To find the biaxial strain in the (0001) plane that brings the band gap of AlGa2InS6 (R3) to 0.84 eV, within a tolerance of 0.02 eV, a sequence of PBEsol calculations was run with VASP. In practice this question can only be addressed at -1.2, 0, +1.2 and +2.4 %, since these are the only settings at which runs are possible.

The opening run is made at -1.2 % and returns 0.96 eV.

A value that is too high at the very end of the range leaves only the settings on one side to be tried, and the search accordingly moved to +1.2 %, where the result was 0.81 eV.

Because the target falls between what was found at -1.2 % and at +1.2 %, the search continues at 0 %, between the two, and obtains 0.90 eV.

The search thus closed without success. Between the adjacent settings 0 % and +1.2 % the result passes through the target of 0.84 eV, yet neither of them lies within the tolerance. The nearer is +1.2 %, which gives 0.81 eV, and linear interpolation between the two results points to a setting of about +0.8 %.